This report follows a search among 9 crystals of space group Ima2. The target is a density of 4.3 g/cm³ within 0.1 g/cm³, and we calculate each candidate with PET-OMat-S in UPET 0.3.1.

Below, we list the mean atomic mass of each candidate, available before the search.

| candidate | mean atomic mass (u) |
|---|---|
| AlCuSn | 69.7 |
| GaAlAs2 | 61.6 |
| SiGeO4 | 27.5 |
| MgGeN2 | 31.2 |
| MgSnN2 | 42.8 |
| MgSiN2 | 20.1 |
| NbCoMo | 82.6 |
| Cs2BaSi4 | 73.6 |
| GaInTeSe | 97.8 |

Among crystals of space group Ima2, a higher mean atomic mass mostly goes with a higher density, according to earlier results. The search uses this to pick candidates.

The search begins with MgGeN2. Its density is 3.8 g/cm³. Too low. We therefore turn to MgSnN2, whose mean atomic mass is higher at 42.8 u, and obtain 4.1 g/cm³. The result is too low, so we move to a crystal with a higher mean atomic mass: GaAlAs2, with 61.6 u. It gives 4.3 g/cm³. This crystal meets the criterion, and the search closes.